We look for an electron affinity of 3.97 eV, within 0.06 eV, among 12 films with (11-20) faces. One crystal is calculated at a time. The method is LDA, and the program is SIESTA.

The following values of the band gap were calculated earlier. There is one per candidate.

```
candidate         crystal structure   film  band gap (eV)
Zn2SeS(11-20)                  P3m1  5.8 Å           2.76
In2SbP(11-20)                  P3m1  8.7 Å           1.20
ZnSnN2(11-20)                   R3m  5.1 Å           0.18
AlGaAsN(11-20)                 P3m1  7.0 Å           0.99
In2SiS(11-20)                   R3m  8.5 Å           0.39
GaInSb2(11-20)                 P3m1  8.9 Å           0.97
NiPtTe2(11-20)                  R3m  3.9 Å           0.17
AlGaInAs3(11-20)               P3m1  6.1 Å           0.29
Hg2AsI(11-20)                   R3m  6.7 Å           1.51
VTlC2(11-20)                    R3m  7.0 Å           0.18
CdHgSeS(11-20)                  R3m  6.4 Å           1.30
KYF4(11-20)                    R-3m  4.0 Å           7.14
```

Earlier results for films with (11-20) faces show a trend. Those with a larger band gap mostly have a smaller electron affinity. This trend guides the choice of candidates.

Candidate one is In2SiS(11-20). Its calculated electron affinity is 4.51 eV.

The value is too high. The next crystal, In2SbP(11-20), has a larger band gap of 1.20 eV. The result is 3.83 eV.

From a straight line through the last two results, the band gap should be about 1.03 eV. AlGaAsN(11-20), with 0.99 eV, is the nearest one left. It gives 4.00 eV.

The result is within the tolerance of the target. This crystal is the answer, found after three runs.